Using PET-MAD-S 1.6 in UPET, we will calculate the surface energy of 14 films with (110) faces that contain selenium one by one until we find one at 0.559 J/m², allowing a deviation of 0.020 J/m². From earlier calculations we already know the mean nearest-neighbour distance of each candidate. The table lists them.

| candidate | crystal structure | film | mean nearest-neighbour distance (Å) |
|---|---|---|---|
| ZrSnSe4(110) | Imma | 10.9 Å | 2.59 |
| GaAgSe2(110) | I-42d | 4.3 Å | 2.39 |
| BeSe(110) | zinc blende | 10.9 Å | 2.19 |
| Cd2TeSe(110) | Pmn2_1 | 8.0 Å | 2.60 |
| CdSe(110) | rock salt | 4.0 Å | 2.59 |
| Pb5Te4Se(110) | I4/mmm | 6.4 Å | 2.94 |
| GaCuSe2(110) | I-42d | 4.0 Å | 2.33 |
| In2Se3(110) | Imm2 | 3.9 Å | 2.52 |
| GaInSe2(110) | P4/mmm | 5.7 Å | 2.68 |
| HfTiSe4(110) | I4_1/amd | 6.2 Å | 2.48 |
| GeSe2(110) | I-42d | 8.5 Å | 2.29 |
| Pb2SeS(110) | P4/mmm | 12.0 Å | 2.77 |
| IrSnSe(110) | P2_1/c | 8.6 Å | 2.48 |
| SnSeS(110) | Imma | 13.3 Å | 2.58 |

Among films with (110) faces that contain selenium, those with a larger mean nearest-neighbour distance have mostly shown a lower surface energy in earlier results. That rule guides the choice here.

1. Starting with In2Se3(110), the calculation yields 0.339 J/m².
2. Because the result is too low, we choose GaCuSe2(110), whose mean nearest-neighbour distance of 2.33 Å is smaller. Its result is 0.374 J/m².
3. This is too low, so a crystal with a smaller mean nearest-neighbour distance is taken next: BeSe(110), with 2.19 Å. It gives 0.551 J/m².

Here we have found the crystal we wanted, after three runs.